# Search over biaxial strain in the plane normal to [111] for a wanted minimum direct gap of Li2S (antifluorite)

The biaxial strain in the plane normal to [111] at which the minimum direct gap of Li2S (antifluorite) reaches 4.01 eV, within 0.02 eV, was determined by calculations with PBE in the unnamed plane-wave code. The settings at which runs are possible are limited to -2.5, -2.08, -1.67, -1.25, -0.83, -0.42, 0, +0.83, +1.67 and +2.08 %.

The search was started at +1.67 %, where 4.05 eV was obtained.

Too high a value was obtained, and one run does not show which way to go. A second run at +0.83 % gave 4.15 eV.

From a straight line through the last two runs, the target is expected at about +2.01 %. The closest available setting is +2.08 %, and it gave 4.00 eV.

The tolerance is met by this value, so the search was concluded.